Finding the pressure that gives InNi2Au2Pd2Ge (P3m1) the wanted lattice parameter c

At which pressure does the lattice parameter c of InNi2Au2Pd2Ge (P3m1) reach 33.91 Å, within 0.01 Å? I answer this question with SevenNet-l3i5 calculations in SevenNet 0.13.0. The settings at which I am able to carry out runs are 0, 1.5, 3 and 6 GPa.

I begin at 6 GPa, which gives 33.71 Å. My result is too low at this point. Since pressure usually shortens the lattice parameters, the next setting should be 1.5 GPa. It gives 33.91 Å. That meets the tolerance, and the search is complete.